# Which of the magnesium vacancies has the wanted defect formation energy

Which of 11 magnesium vacancies has a defect formation energy of 2.10 eV, within 0.30 eV? The defect formation energy is calculated for one candidate at a time. The calculations use MACE-MPA-0 in MACE 0.3.16. The outward shift of the neighbours of every candidate is known from earlier calculations. Here they are.

| candidate | crystal structure | defect | mean outward shift of neighbours (Å) |
|---|---|---|---|
| Mg2AgPt | P4/mmm | Mg vacancy, cell of 31 atoms | -0.038 |
| MgGaInO4 | R3m | Mg vacancy, cell of 27 atoms | 0.153 |
| Mg3Sb2 | P-3m1 | Mg vacancy (6-fold site), cell of 44 atoms | 0.031 |
| Mg2Zn2CdO5 | Cm | Mg vacancy (site 2 of 2), cell of 29 atoms | 0.242 |
| Mg3ZnO4 | Pm-3m | Mg vacancy, cell of 31 atoms | 0.115 |
| MgO2 | Pa-3 | Mg vacancy, cell of 23 atoms | 0.185 |
| Li2MgPb | Heusler | Mg vacancy, cell of 31 atoms | -0.165 |
| MgGeP2 | I-42d | Mg vacancy, cell of 31 atoms | -0.217 |
| MgNiH2 | P4/mmm | Mg vacancy, +1% biaxial strain in the (001) plane, cell of 31 atoms | -0.108 |
| Mg2ZnHgO4 | Amm2 | Mg vacancy, cell of 31 atoms | 0.286 |
| MgZn3O4 | P3m1 | Mg vacancy, cell of 31 atoms | 0.188 |

Earlier results cover magnesium vacancies. In them, the defect formation energy is mostly higher where the outward shift of the neighbours is larger. This helps decide which candidate to try.

1. The Mg vacancy in Mg2Zn2CdO5 is calculated first. The result is 7.02 eV.
2. This lies above the target. A smaller outward shift of the neighbours should help. The Mg vacancy in Mg2AgPt is taken next, with an outward shift of the neighbours of -0.038 Å. The result is 1.91 eV.

The search ends here. This crystal is the one sought.